Search over pressure for a chosen change in volume per atom of Ca2TiVO6 (P4/mmm)

A change in volume per atom of -2.9 %, within 0.1 %, is targeted for Ca2TiVO6 (P4/mmm) by varying the pressure. All runs were made in the unnamed plane-wave code with PBEsol. Only a fixed set of settings can be used for the runs, namely 1.5, 3, 4.5 and 6 GPa.

The initial run was done at 1.5 GPa and yields -0.8 %. A result that is too high at the edge of the range leaves only one direction open. Accordingly, 4.5 GPa was chosen next, giving -2.2 %. A linear estimate from the last two runs puts the target at about 6.0 GPa. The closest setting available, 6 GPa, was used and gives -2.9 %. This falls within the tolerance, so the search is complete after three runs.